Our aim was to find a candidate among 13 films with (110) faces with a surface energy within 0.070 J/m² of 0.904 J/m². The calculations were done one crystal at a time in UPET 0.3.1 with PET-OMat-S+D3(BJ). We start from the mean nearest-neighbour distances of the candidates, which were calculated before:

| candidate | crystal structure | film | mean nearest-neighbour distance (Å) |
|---|---|---|---|
| CsTlICl(110) | P4mm | 13.7 Å | 3.176 |
| CdSe(110) | zinc blende | 6.6 Å | 2.619 |
| Ti2GaPt2Sb(110) | I-42d | 4.3 Å | 2.528 |
| HgSe(110) | zinc blende | 20.0 Å | 2.640 |
| BAs(110) | zinc blende | 5.1 Å | 2.036 |
| In2Ge2O7(110) | C2/m | 5.3 Å | 1.838 |
| GaSb(110) | zinc blende | 17.1 Å | 2.652 |
| AlCuTe2(110) | I-42d | 8.5 Å | 2.550 |
| SiO2(110) | rutile | 11.9 Å | 1.734 |
| GaAlAs2(110) | I-42d | 18.0 Å | 2.449 |
| NaI(110) | rock salt | 11.3 Å | 3.130 |
| RbBr(110) | CsCl type | 17.3 Å | 3.550 |
| ZnTe(110) | zinc blende | 6.6 Å | 2.606 |

Our choice was guided by earlier results for films with (110) faces, where those with a larger mean nearest-neighbour distance mostly have a lower surface energy.

We started with HgSe(110), which gives 0.306 J/m². This is too low, so next we tried a crystal with a smaller mean nearest-neighbour distance: BAs(110), whose mean nearest-neighbour distance is 2.036 Å. It gives 1.887 J/m². The linear estimate from the last two results is a mean nearest-neighbour distance of about 2.412 Å. We chose GaAlAs2(110), the nearest of those left at 2.449 Å, and got 0.889 J/m². This matches 0.904 J/m² within the tolerance, so the search is over.